The target is a lattice parameter b of 3.774 Å for CuSbS2 (Pnma), with a tolerance of 0.004 Å. Runs with PBEsol in VASP are made at different values of the share of Cu replaced by Ag until it is met. Calculations are available only at 0, 25, 50, 75 and 100 %.

At 100 %, the first calculation gives 3.851 Å. The opening run, at an outermost setting, returned a value above the target. All remaining candidates lie on one side of it. The search continues with 50 %, which gives 3.806 Å.

Fitting a straight line through the last two runs suggests about 14 %. At 25 %, the nearest available setting, the value is 3.785 Å. The last step went the right way but not far enough. The next run is at 0 %, further on. It gives 3.765 Å. The neighbouring settings 0 % and 25 % bracket the target of 3.774 Å. Neither result lies within the tolerance. The closer of the two is 0 %, with 3.765 Å. A straight line between the two results reaches the target at about 11 %.